At what biaxial strain in the (0001) plane does the density of CsBiF6 (R-3) come to 4.475 g/cm³, within 0.007 g/cm³? This is settled by calculations with VASP using PBE. Calculations are available only at -1, -0.5, 0, +0.5 and +1 %, so the answer has to be drawn from these settings.

At 0 %, the initial calculation yields 4.552 g/cm³.

The result so far was too high, and since stretching a crystal usually lowers its density, the next run used +1 %, which gave 4.478 g/cm³.

This value is within the tolerance of the target, so no further runs were needed, and the search was complete after two runs.